Which of the 11 crystals that contain sodium has a formation energy of -1.74 eV/atom, to within 0.10 eV/atom? Calculations with MACE-MPA-0 in MACE answer this, taking one candidate at a time.

The table lists the volume per atom of each candidate as obtained in earlier calculations.

\begin{tabular}{lr}
\hline
candidate & volume per atom (Å³) \\
\hline
NaNbSnBiO6 (F-43m) & 15.2 \\
NaLaTi2S6 (P4/mmm) & 21.4 \\
Na2MnCoAs2 (P-4m2) & 18.6 \\
NaLiAl2O4 (C222\_1) & 12.0 \\
CsNaCd8Bi6 (Pmmm) & 33.0 \\
Na3SeS2 (P4/mmm) & 20.2 \\
NaLaZr2O6 (I-42m) & 14.0 \\
Na3SbS4 (P-42\_1c) & 24.2 \\
NaGdGa6 (P4/mmm) & 19.6 \\
KNaNb2O6 (R3m) & 13.4 \\
Na3Li5Se4 (P-43m) & 21.7 \\
\hline
\end{tabular}

For crystals that contain sodium, earlier results indicate that the formation energy is mostly higher where the volume per atom is larger. The search uses this as a guide. Run 1: KNaNb2O6, -2.58 eV/atom. Too low. Next: Na2MnCoAs2, with a larger volume per atom (18.6 Å³). Result: -0.37 eV/atom. A straight line through the last two results puts the target at a volume per atom of about 15.4 Å³. Of the crystals left, NaNbSnBiO6 comes nearest, with 15.2 Å³, and gives -1.73 eV/atom. With this result the crystal matches the target of -1.74 eV/atom within the tolerance, and the search stops.